A bulk modulus to order: picking from crystals of space group Cmmm that contain lead

To find which of 10 crystals of space group Cmmm that contain lead reaches a bulk modulus of 41.66 GPa, to within 7.00 GPa, the candidates go through PBEsol calculations in VASP 6.6.1 one at a time. From earlier calculations, the formation energy of each candidate is already known:

```
candidate    formation energy (eV/atom)
SiGe2PbO8                         −1.73
Mg3PbSe2S2                        −1.07
GePbO4                            −1.26
In3Pb                              0.00
Pb4TeSe3                          −0.49
SiSn2PbO8                         −1.74
Cs2Pb2I3Br3                       −1.29
SrZr2PbO6                         −2.98
SnPb3S4                           −0.52
Si2SnPbO8                         −1.91
```

Within crystals of space group Cmmm that contain lead, earlier results link a higher formation energy to a lower bulk modulus in most cases. That link steers the choice.

The search starts with SiGe2PbO8, whose bulk modulus turns out to be 209.16 GPa. The value is above the target, so the next choice is In3Pb, with a higher formation energy of 0.00 eV/atom, and it gives 45.19 GPa. That matches the target of 41.66 GPa within the tolerance, so the search ends with this crystal.